# A crystal with a set effective electron mass among crystals of four elements

10 crystals of four elements are candidates. Target effective electron mass: 0.66 mₑ, within 0.04 mₑ. Each is calculated in turn with LDA in SIESTA. The input structures are r2SCAN relaxed structures. Band gap for each candidate, from earlier calculations:

\begin{tabular}{lr}
\hline
candidate & band gap (eV) \\
\hline
ScAl2In3N6 (C2) & 1.7 \\
AlGaIn2O6 (Cm) & 1.8 \\
BaCaHf2O6 (I-42m) & 4.0 \\
Ba3Hf2SnO9 (P-3m1) & 4.2 \\
Mg2TiSiO6 (R3) & 3.4 \\
ScZn4AlO7 (P6\_3/mmc) & 2.1 \\
TaCu3SeS3 (R3m) & 1.8 \\
BaSrZr2O6 (Imm2) & 3.3 \\
Ga4In4As3P5 (Amm2) & 0.4 \\
Sc4ZnCdO8 (F-43m) & 3.0 \\
\hline
\end{tabular}

For crystals of four elements, earlier results link a larger band gap mostly to a larger effective electron mass, which guides the next choice. Beginning with ScAl2In3N6, the result is 0.20 mₑ. The result is too low, so Sc4ZnCdO8 follows, its band gap larger at 3.0 eV. Result 0.38 mₑ. That is too low, so the next candidate has a larger band gap: Mg2TiSiO6, with 3.4 eV. It gives 2.04 mₑ. By a straight line through the last two points, the target lies near 3.1 eV in band gap. BaSrZr2O6 (3.3 eV) is nearest and gives 0.63 mₑ. This is the crystal sought, found after four runs.